Here we search among crystals. There are 9 point defects in crystals that contain arsenic to choose from. We want a maximum gap near the Fermi level of 1.4 eV (within 0.1 eV). Each calculation uses CP2K with PBE and covers one candidate. Each candidate's change in volume per atom is known from earlier calculations. The table lists them.

\begin{tabular}{lrrr}
\hline
candidate & crystal structure & defect & change in volume (\%) \\
\hline
Al4Sb3As & Amm2 & Pb-doped, cell of 32 atoms & 2.115 \\
Al2SbAs & R3m & Pb-doped, cell of 28 atoms & 2.790 \\
Ga5AsP4 & Imm2 & 10\% Si & -0.309 \\
BAs & zinc blende & Sb-doped, cell of 32 atoms & 1.918 \\
Al5GaAs6 & Pmm2 & Sn-doped, cell of 24 atoms & 2.444 \\
Na3AsS4 & I-43m & Si-doped, cell of 32 atoms & -1.182 \\
Al4SbAs3 & Pmm2 & Bi-doped, cell of 32 atoms & 0.554 \\
BaLi2MgAsPO8 & P3 & 25\% Hg & 6.857 \\
Al2InAsP2 & Imm2 & Sn-doped, cell of 30 atoms & 0.607 \\
\hline
\end{tabular}

For point defects in crystals that contain arsenic, past results show a trend. When the change in volume per atom is larger, the maximum gap near the Fermi level is mostly smaller. We let this guide the search. Candidate one is Pb-doped Al2SbAs, with a result of 0.3 eV. To bring the value up, the next candidate has a smaller change in volume per atom: Si-doped Na3AsS4 (-1.182 %). The result is 1.4 eV. So this is the crystal that matches the target of 1.4 eV. The search ends.